The target is a density of 11.497 g/cm³ for W3Mo5N8 (P3m1), within 0.020 g/cm³. I varied the biaxial strain in the (0001) plane and calculated each setting with PET-OMat-S in UPET. At the moment the only settings I can compute are 0, +1, +2 and +3 %.

The first run, at 0 %, gives 11.664 g/cm³. Right now the value is too high. Since stretching a crystal usually lowers its density, I moved to +2 %. The value there is 11.357 g/cm³.

Drawing a straight line through the last two points puts the target near +1.1 %. The nearest setting I can use is +1 %. It gives 11.511 g/cm³. This one is within the tolerance. The search is finished.